The aim was to find, among 14 crystals of two elements, a crystal with a band gap of 0.476 eV within 0.100 eV. Calculations used PBEsol in FLEUR, one candidate after another. The crystal structures had been relaxed beforehand with HSE06. For each candidate, the table gives the known mean atomic mass.

| candidate | structure | mean atomic mass (u) |
|---|---|---|
| SrO | zinc blende | 51.8 |
| CaO | rock salt | 28.0 |
| CaF2 | fluorite | 26.0 |
| ZrS2 | Fd-3m | 51.8 |
| ZrO2 | P2_1/c | 41.1 |
| MgSe | rock salt | 51.6 |
| WO3 | P6/mmm | 58.0 |
| SiC | P6_3mc | 20.0 |
| SrO | rock salt | 51.8 |
| ZnTe | wurtzite | 96.5 |
| MnTe | zinc blende | 91.3 |
| ScN | P4_2/mnm | 29.5 |
| MgSe | P4_2/mnm | 51.6 |
| InP | zinc blende | 72.9 |

Among crystals of two elements, a higher mean atomic mass mostly goes with a smaller band gap, according to earlier results. This trend guided the search.

For ScN, the first candidate, the band gap is 1.998 eV. The value is too high. The next candidate, MgSe (rock salt), has a higher mean atomic mass of 51.6 u and gives 1.762 eV. The result exceeds the target. InP, with its higher mean atomic mass of 72.9 u, gives 0.503 eV. This is the crystal that was sought.